This search aims to identify, among 10 crystals of space group P3m1, one whose maximum zone-centre phonon frequency without LO shift equals 279 cm⁻¹ within 10 cm⁻¹. The maximum zone-centre phonon frequency without LO shift of each candidate is computed individually with LDA in SIESTA 5.4.2.

Values of the mean nearest-neighbour distance from earlier calculations are available for all candidates and are collected below.

| candidate | mean nearest-neighbour distance (Å) |
|---|---|
| SnSeS | 2.652 |
| B2PN | 1.681 |
| Ca2PI | 2.866 |
| Pb3TeSeS | 3.024 |
| ScGaSb2 | 2.685 |
| Ga2In2TeSe3 | 2.585 |
| LiInTe2 | 2.689 |
| MnHgTeSe | 2.584 |
| Co2RhRu | 2.447 |
| AlSiPS | 2.287 |

The choice of the next candidate is guided by earlier results for crystals of space group P3m1, in which a larger mean nearest-neighbour distance is mostly accompanied by a lower maximum zone-centre phonon frequency without LO shift. The first candidate is B2PN, with a calculated maximum zone-centre phonon frequency without LO shift of 1000 cm⁻¹. Since the value exceeds the target, the next candidate should have a larger mean nearest-neighbour distance. The calculation for LiInTe2, whose mean nearest-neighbour distance is 2.689 Å, gives 392 cm⁻¹. On a linear estimate from the last two results, the target corresponds to a mean nearest-neighbour distance of about 2.876 Å. The nearest remaining candidate is Ca2PI, with 2.866 Å. It gives 267 cm⁻¹. No remaining candidate has a mean nearest-neighbour distance in the range indicated by the search, from 2.689 Å to 2.866 Å, and the search is therefore closed. That range follows from the results so far together with the rule applied throughout. Of the crystals computed, Ca2PI came closest, with 267 cm⁻¹.